**Search over biaxial strain in the (010) plane for a chosen mean nearest-neighbour distance of Al4SbAs3 (Cm)**

Calculations with LDA in CP2K 2026.2 are used to find the biaxial strain in the (010) plane at which Al4SbAs3 (Cm) has a mean nearest-neighbour distance of 2.45 Å, within 0.01 Å. The workflow accepts 0, +1.5, +3 and +4.5 % as settings and no others.

At +4.5 %, the first run yields 2.51 Å. It is known that stretching a crystal usually moves its atoms apart. As the value so far is too high, +1.5 % is the appropriate next setting. It yields 2.48 Å. The last step was in the right direction but short of the target. The run at 0 % yields 2.46 Å. This value is close enough to the target, and the search stops here.